Tuning the volume per atom of BN (wurtzite) through the share of N replaced by P

The volume per atom of BN (wurtzite) should come to 6.535 Å³, within 0.300 Å³. I searched for the share of N replaced by P that does this, using MACE-MPA-0 in MACE. The calculations can only be done at 0, 25, 50 and 100 %, so those are the values to pick from.

The first run, at 25 %, gave 7.487 Å³.

That was above the target, and one run can't show the direction. A second run at 100 % gave 11.788 Å³.

Drawing a straight line through the last two points gives about 8 %. The closest I could run was 0 %, which gave 5.852 Å³.

Neither 0 % nor 25 % is within the tolerance, though 6.535 Å³ lies between their results. They are neighbours, so nothing is left to try. The nearer one is 0 %, at 5.852 Å³. A linear estimate gives about 10 %.